We now ask at which biaxial strain in the (001) plane the density of CsRbI8 (Pc) reaches 4.031 g/cm³, to within 0.010 g/cm³, and we answer this with calculations using PBE in VASP 6.6.1. The calculations, however, can be carried out only at -2, -1, 0, +1 and +2 %, so any answer has to come from among these settings.

The search opens with a run at 0 %, which gives 3.940 g/cm³. To correct a value that is too low, we use the fact that stretching a crystal usually lowers its density. It points to -2 % as the next setting, for which we find 4.033 g/cm³. The result therefore lies close enough to the target of 4.031 g/cm³, and we stop after two runs. Between the runs, interpolation puts the point of exactly 4.031 g/cm³ near -1.96 %.